The density of crystals that contain nitrogen: a search for a target value

We have 11 crystals that contain nitrogen. We want one with a density of 4.7 g/cm³, give or take 0.2 g/cm³. Each candidate is calculated in turn, using PBEsol in VASP. To guide the choice, we use the mean atomic mass. It is known for all candidates, as listed below.

| candidate | structure | mean atomic mass (u) |
|---|---|---|
| Sc2AgSnN4 | P-6m2 | 46.6 |
| AlB3N4 | Amm2 | 14.4 |
| ZrNbCN | P3m1 | 52.5 |
| Al4Ga2As5N | P3m1 | 53.0 |
| In7P3N4 | R3m | 68.0 |
| Y4GaN5 | R3m | 49.5 |
| HfWN2 | P3m1 | 97.6 |
| Fe3PdN | Pm-3m | 57.6 |
| Ga3In3As2N4 | P3m1 | 63.3 |
| ZrHfN | Pmn2_1 | 94.6 |
| Sc2GaAsN4 | Pm | 36.3 |

We can use a trend seen in crystals that contain nitrogen. Those with a higher mean atomic mass mostly have a higher density. First up: Ga3In3As2N4. We get a density of 6.2 g/cm³. Above the target, so the next candidate should have a lower mean atomic mass. Y4GaN5, at 49.5 u, gives 5.0 g/cm³. A linear estimate gives a mean atomic mass of about 46.1 u. We choose Sc2AgSnN4, whose mean atomic mass of 46.6 u is the closest remaining. The calculation gives 5.7 g/cm³. Sc2AgSnN4 did not behave as the rule of thumb predicts. Its result lies further from the target. So more than the mean atomic mass is at play. On to the next step. Since the value exceeds the target, the next candidate should have a lower mean atomic mass. This is Sc2GaAsN4, at 36.3 u, which yields 4.6 g/cm³. That is our crystal. In total we made four runs.